# Looking through aluminium-doped crystals that contain oxygen for a given maximum gap near the Fermi level

Let's find which of 11 aluminium-doped crystals that contain oxygen reaches a maximum gap near the Fermi level of 3.86 eV, within 0.10 eV. The maximum gap near the Fermi level of each candidate comes from r2SCAN in VASP, one at a time. Earlier calculations give us the change in volume per atom for each candidate. They are collected here:

| candidate | crystal structure | defect | change in volume (%) |
|---|---|---|---|
| SiGeN2O | Cm | Al-doped, cell of 35 atoms | 1.897 |
| Pb3O4 | Pbam | Al-doped, cell of 28 atoms | -4.992 |
| K2CdSe2O6 | R-3m | Al-doped, cell of 44 atoms | 0.251 |
| Ba2ZnGe2O7 | P-42_1m | Al-doped, cell of 24 atoms | -0.451 |
| Bi2SeO2 | I4/mmm | Al-doped, cell of 25 atoms | -0.746 |
| SiGe3O8 | R-3 | Al-doped, cell of 24 atoms | -0.248 |
| GeSnO4 | P-42_1m | Al-doped, cell of 24 atoms | -3.192 |
| SiO2 | C2/c | Al-doped, cell of 24 atoms | 3.290 |
| SnO2 | P4_2/mnm | Al-doped, cell of 24 atoms | -2.788 |
| CdO | wurtzite | Al-doped, −1% biaxial strain in the (0001) plane, cell of 36 atoms | -1.992 |
| MgZn2O3 | R3 | Al-doped, cell of 24 atoms | 0.090 |

Among aluminium-doped crystals that contain oxygen, a larger change in volume per atom has mostly gone with a larger maximum gap near the Fermi level in earlier results, so we can use the change in volume per atom as a guide.

So we try Al-doped SiGeN2O first, and the maximum gap near the Fermi level is 4.05 eV. Too high. We go to a smaller change in volume per atom and take Al-doped MgZn2O3, whose change in volume per atom is 0.090 %. That gives 1.90 eV. The value is below the target, so we move to Al-doped K2CdSe2O6, with its larger change in volume per atom of 0.251 %. It gives 3.91 eV. This is close enough to the target of 3.86 eV, so the search can stop with this crystal.